The minimum direct gap of crystals of three elements and the search for a target value

Which of 14 crystals of three elements has a minimum direct gap of 5.051 eV, within 0.200 eV? The minimum direct gap is calculated with r2SCAN in VASP, one candidate at a time. Already available for each candidate is its mean atomic mass, as follows.

```
candidate         structure  mean atomic mass (u)
LaInO3     cubic perovskite                 60.35
Li2ClF               P4/mmm                 17.08
ZrHfO4             I4_1/amd                 55.62
AlIn2As3               Imm2                 80.23
Lu3InO6                  Pm                 73.57
Nb6PbO16               Amm2                 44.37
TlGeI3     cubic perovskite                131.54
CsNbO3     cubic perovskite                 54.76
NiSi3P4               I-42m                 33.36
Hf3TiO8               P-43m                 59.28
Na2Si2O5               Ccc2                 20.24
LiInS2                I-42d                 46.47
Hf3SiO8               P-43m                 57.63
LiAlO2                 P3m1                 16.48
```

The choice rests on earlier results for crystals of three elements, in which a higher mean atomic mass mostly comes with a smaller minimum direct gap. Calculated first, LaInO3 gives a minimum direct gap of 2.666 eV. The value falls short, so the next candidate has a lower mean atomic mass: Na2Si2O5 (20.24 u), giving 5.171 eV. This crystal meets the target within the tolerance, which ends the search.